The question is which of 10 films with (001) faces has an ionisation energy of 6.39 eV, within 0.10 eV. The ionisation energy is calculated with r2SCAN in the unnamed code, one candidate at a time. Earlier calculations give the mean nearest-neighbour distance for every candidate. The table lists them.

| candidate | crystal structure | film | mean nearest-neighbour distance (Å) |
|---|---|---|---|
| Nb2Cu3O8(001) | P-1 | 11.5 Å | 1.881 |
| YSc2N3(001) | Immm | 19.5 Å | 2.216 |
| Bi2SO2(001) | Pnnm | 7.6 Å | 2.269 |
| RbF(001) | rock salt | 23.0 Å | 2.796 |
| ZnSb(001) | Pbca | 12.1 Å | 2.599 |
| TaGaO4(001) | P2/c | 12.4 Å | 1.902 |
| TiO2(001) | I4_1/amd | 14.6 Å | 1.931 |
| Ca2PN3(001) | Cmce | 16.8 Å | 1.886 |
| Pb2TeSe(001) | C2/m | 7.3 Å | 2.964 |
| WPbO4(001) | I4_1/a | 11.9 Å | 1.908 |

Earlier results for films with (001) faces show a trend. Those with a larger mean nearest-neighbour distance mostly have a lower ionisation energy. This guides the choice of candidates.

1. The first candidate is ZnSb(001). Its ionisation energy comes out as 4.70 eV.
2. Too low. The next pick is YSc2N3(001), whose mean nearest-neighbour distance is smaller, at 2.216 Å. It gives 3.71 eV.
3. With YSc2N3(001), the value moved the wrong way. So the mean nearest-neighbour distance alone does not decide the outcome. Since the value is too low, Nb2Cu3O8(001) follows. Its mean nearest-neighbour distance of 1.881 Å is smaller. The calculation gives 7.55 eV.
4. The target should lie near a mean nearest-neighbour distance of 1.982 Å, by a straight line through the last two results. TiO2(001) has 1.931 Å, the nearest value left. The calculation gives 6.46 eV.

This crystal is the one sought. The search ends after four runs.